Which of 9 crystals of space group R3 has a band gap of 2.2 eV, within 0.1 eV? The band gap is calculated for one candidate at a time, with LDA in FLEUR. These calculations start from structures relaxed with a different method, PBE. For each candidate, the known mean atomic mass is shown in the table.

| candidate | mean atomic mass (u) |
|---|---|
| LuAl2GaO6 | 39.47 |
| AlBi3O6 | 74.99 |
| MgGeSn2O6 | 43.03 |
| In4Ni3Pt | 103.80 |
| Sc2AlBiO6 | 42.19 |
| Li2TaSbO6 | 41.26 |
| Co6PdPtSi8 | 54.99 |
| Lu2AlGaO6 | 54.26 |
| Co3IrSi4 | 60.17 |

Earlier results for crystals of space group R3 show a trend. Those with a higher mean atomic mass mostly have a smaller band gap. We use this to guide the choice.

First, LuAl2GaO6 is calculated. The result is 3.5 eV. Too high. A crystal with a higher mean atomic mass is next. Lu2AlGaO6 has 54.26 u and gives 3.9 eV. This goes against the rule of thumb. Lu2AlGaO6 moved the result away from the target, so other factors besides the mean atomic mass matter. The search continues. Since the value is too high, we move to a higher mean atomic mass. The candidate is AlBi3O6 (74.99 u), which gives 2.2 eV. The result is close enough to the target of 2.2 eV. This crystal is the answer, found after three runs.